So here's the problem: for EuAu2Sn (Heusler), what biaxial strain in the (110) plane gives an in-plane stress of −2.89 GPa, to within 0.20 GPa? We'll work it out with PBEsol calculations in the unnamed code. The set of possible runs is limited to -2.4, -1.2, +1.2 and +2.4 %.

At +1.2 %, the first calculation comes out at 1.05 GPa. The value so far is too high. We know that more stretching needs more tensile stress, so the next setting should lie on the side that corrects this. That points to −2.4 %, which gives −2.87 GPa. This is close enough to the target of −2.89 GPa, and we can stop.